Finding a match in mean nearest-neighbour distance among crystals that contain tungsten

The question is which of 10 crystals that contain tungsten has a mean nearest-neighbour distance of 1.88 Å, within 0.01 Å. I calculated the mean nearest-neighbour distance with rev-vdW-DF2 in CP2K, one candidate at a time. Known mean atomic mass for all candidates:

```json
[
  {"candidate": "TiWSe4", "structure": "Pmma", "mean atomic mass (u)": 91.3},
  {"candidate": "Ti2ReWS8", "structure": "Pmm2", "mean atomic mass (u)": 60.2},
  {"candidate": "W2Se3S", "structure": "P-6m2", "mean atomic mass (u)": 106.1},
  {"candidate": "TaW2", "structure": "I4/mmm", "mean atomic mass (u)": 182.9},
  {"candidate": "WMo3Te6Se2", "structure": "Cm", "mean atomic mass (u)": 116.3},
  {"candidate": "ReWO6", "structure": "P4/mmm", "mean atomic mass (u)": 58.3},
  {"candidate": "WMo3Te5Se3", "structure": "Pm", "mean atomic mass (u)": 112.2},
  {"candidate": "WSnTe4", "structure": "P2/m", "mean atomic mass (u)": 135.5},
  {"candidate": "V2W", "structure": "I4/mmm", "mean atomic mass (u)": 95.2},
  {"candidate": "PtWS4", "structure": "C2/m", "mean atomic mass (u)": 84.5}
]
```

Earlier results for crystals that contain tungsten show that a higher mean atomic mass mostly goes with a larger mean nearest-neighbour distance, so that's a useful guide for picking the next candidate.

First up: WMo3Te6Se2, with a mean nearest-neighbour distance of 2.66 Å.

That's above the target. Next is ReWO6, whose mean atomic mass is lower at 58.3 u, and it gives 1.88 Å.

This crystal fits 1.88 Å, which means the search is over after two runs.